This search looks for an effective electron mass of 1.224 mₑ, within 0.060 mₑ, among 10 crystals that contain tantalum, calculating one candidate at a time with SCAN in VASP 6.6.1. All calculations use structures previously relaxed with r2SCAN. Earlier calculations provide these minimum direct gaps for the candidates:

\begin{tabular}{lrr}
\hline
candidate & structure & minimum direct gap (eV) \\
\hline
BaLi2Ta2O7 & I4/mmm & 2.96 \\
Li2TaNbO6 & C2 & 4.17 \\
Sc2TaNbO8 & P2 & 4.14 \\
ScHf2TaO8 & I-4 & 4.44 \\
K3TaO8 & I-42m & 3.94 \\
LuYTa2O8 & P2 & 4.88 \\
TaNb2AsO10 & Pm & 1.11 \\
LuHf2TaO8 & I-4 & 4.39 \\
Y2TaNbO8 & P2 & 4.26 \\
Ta3NbO10 & Pmm2 & 2.87 \\
\hline
\end{tabular}

Among crystals that contain tantalum, earlier results link a larger minimum direct gap to a larger effective electron mass in most cases. The search uses this. The first run, on Sc2TaNbO8, yields 2.007 mₑ. The value exceeds the target, which points to a smaller minimum direct gap. BaLi2Ta2O7, with 2.96 eV, gives 0.445 mₑ. Drawing a straight line through the two latest points gives a minimum direct gap near 3.55 eV, so K3TaO8 (3.94 eV) is next. It gives 1.528 mₑ. The search ends without a match. The results so far and the rule that guided the search indicate that the wanted crystal should have a minimum direct gap between 2.96 eV and 3.94 eV, but no untried candidate falls in that range. The closest result was that of K3TaO8, at 1.528 mₑ.